Using PBEsol in SIESTA, I calculate the electron affinity of 16 films that contain oxygen one at a time until one reaches 5.11 eV within 0.10 eV. The crystal structures used here had been relaxed beforehand with PBE.

I list below the known band gap of the candidates, as obtained in earlier calculations.

| candidate | crystal structure | film | band gap (eV) |
|---|---|---|---|
| ScZnInO4(11-20) | R3m | 5.2 Å | 1.669 |
| Al2O3(100) | C2/m | 11.6 Å | 4.212 |
| HgAs2O6(11-20) | P-31m | 9.9 Å | 1.808 |
| ZnAlInO4(11-20) | R3m | 8.2 Å | 1.645 |
| SrSnO3(100) | Pnma | 5.8 Å | 1.701 |
| ZrO2(100) | Pca2_1 | 5.3 Å | 3.655 |
| ScTaO4(001) | P2/c | 7.7 Å | 2.928 |
| KBrO3(11-20) | R3m | 9.1 Å | 4.162 |
| In2MoO6(001) | P4_2/mnm | 4.8 Å | 0.744 |
| In2Si2O7(110) | C2/m | 15.7 Å | 1.968 |
| HfO2(001) | Pbca | 10.2 Å | 3.592 |
| Ba2ZnMoO6(110) | Fm-3m | 5.8 Å | 2.167 |
| HfGeO4(001) | I4_1/a | 8.0 Å | 3.391 |
| Sc2Si2O7(110) | C2/m | 15.4 Å | 3.882 |
| Al2Ga2SiO8(001) | C2/m | 15.0 Å | 1.551 |
| KLaHf2O6(100) | Imm2 | 11.7 Å | 3.623 |

Earlier results for films that contain oxygen show that those with a larger band gap mostly have a smaller value of electron affinity. I use this to choose the next candidate.

For Al2O3(100), the first candidate, the electron affinity comes out as 2.86 eV. Too low, so I move to a smaller band gap and pick Al2Ga2SiO8(001) (1.551 eV). The result is 5.13 eV. With this crystal the search is complete after two runs.